The band gap of GaAlN2 (P4/mmm) depends on the strain along [001] under uniaxial stress. We seek the setting that gives 1.05 eV, within 0.01 eV, using calculations with PBEsol in VASP. Only the settings -3, -2, -1 and 0 % may be used for runs. Intermediate values are not accessible.

The calculation at -1 %, our starting point, gives 1.08 eV. The result lies above the target. To learn in which direction to move, we make a second run at 0 % and obtain 1.05 eV. This lies within the tolerance of the target, and the search ends here after two runs.